Target: a minimum direct gap of 2.45 eV, within 0.08 eV, among 15 films that contain aluminium. Each candidate is calculated separately with PBE in GPAW 26.7.0.

Earlier calculations give the following values of the mean nearest-neighbour distance for the candidates.

| candidate | crystal structure | film | mean nearest-neighbour distance (Å) |
|---|---|---|---|
| AlInAsP(11-20) | R3m | 6.2 Å | 2.4527 |
| NbAlO4(010) | Cmmm | 13.2 Å | 1.9160 |
| Al2InAs2P(100) | Imm2 | 4.1 Å | 2.4058 |
| Al3AsP2(100) | I-4m2 | 7.9 Å | 2.3723 |
| SrCaAl4Si4(11-20) | – | 8 Å, Sr at the surface | 2.5881 |
| Al2Ga2InSb5(100) | Imm2 | 8.9 Å | 2.6954 |
| Al2CuAgO4(11-20) | P-6m2 | 7.3 Å | 1.8796 |
| AlBAs2(11-20) | R3m | 9.2 Å | 2.1668 |
| AlB2N3(010) | Cm | 5.3 Å | 1.5272 |
| AlInSbAs(11-20) | R3m | 6.6 Å | 2.5691 |
| AlIn2P3(11-20) | P3m1 | 8.2 Å | 2.4508 |
| Ga3AlAs4(11-20) | P3m1 | 6.1 Å | 2.4703 |
| AlP(0001) | R-3m | 6.6 Å | 2.2559 |
| Al2BiAs(11-20) | R3m | 8.6 Å | 2.5501 |
| AlGa2As3(100) | I-4m2 | 4.1 Å | 2.4303 |

In earlier results for films that contain aluminium, mean nearest-neighbour distance and minimum direct gap mostly move in opposite directions, with a larger mean nearest-neighbour distance corresponding to a smaller minimum direct gap. Candidates are chosen accordingly.

The first candidate is AlInSbAs(11-20). Its minimum direct gap comes out as 0.56 eV.

Since the result falls short of the target, the search turns to AlB2N3(010), whose mean nearest-neighbour distance is smaller, at 1.5272 Å. Its result is 2.49 eV.

This crystal satisfies the tolerance for the target value 2.45 eV, which ends the search after two runs.